## Minimum direct gap of crystals that contain magnesium and selection of a candidate

This search concerns 13 crystals that contain magnesium, of which one with a minimum direct gap within 0.20 eV of 1.49 eV is to be found. Each candidate is evaluated separately in GPAW with revPBE. These calculations start from structures relaxed with a different method, PBE. For guidance, the mean atomic mass of every candidate, known in advance, is tabulated below.

```
candidate           mean atomic mass (u)
MgZnCd2Te4 (I-4)                   103.1
BaNa2MgP2O8 (P-3)                   28.4
MgSiO3 (R32)                        20.1
MgTi2O5 (Cmc2_1)                    25.0
MgCdCo4O8 (F-43m)                   35.7
MgPbSeS (R3m)                       85.6
MgHf2ZnO6 (Pmc2_1)                  54.3
Mg3Zn2CdTe6 (P3m1)                  90.1
MgTi2O5 (Cmcm)                      25.0
MgSiO3 (C2/m)                       20.1
MgZnCd2S4 (I-4)                     55.3
MgCdSeS (P3m1)                      61.9
SrMgSO (R3m)                        40.0
```

The choice of candidates is guided by earlier results for crystals that contain magnesium, in which a higher mean atomic mass mostly goes with a smaller minimum direct gap.

1. MgTi2O5 (Cmcm) was calculated first and yielded 2.88 eV.
2. As the last result is too high, MgHf2ZnO6, with a higher mean atomic mass (54.3 u), was calculated next and gave 3.62 eV.
3. Contrary to expectation, MgHf2ZnO6 gave a result further from the target, so the mean atomic mass cannot serve as the sole guide. Further candidates are considered. To bring the value down, the search moved to a higher mean atomic mass: Mg3Zn2CdTe6, with 90.1 u, gave 1.18 eV.
4. A straight line through the last two results put the target at a mean atomic mass of about 85.6 u. Of the remaining candidates, MgPbSeS came nearest (85.6 u) and gave 1.21 eV.
5. As the last result is too low, MgCdSeS, with a lower mean atomic mass (61.9 u), was calculated next and gave 1.42 eV.

The result lies within the tolerance, and the crystal is taken as the one that was looked for.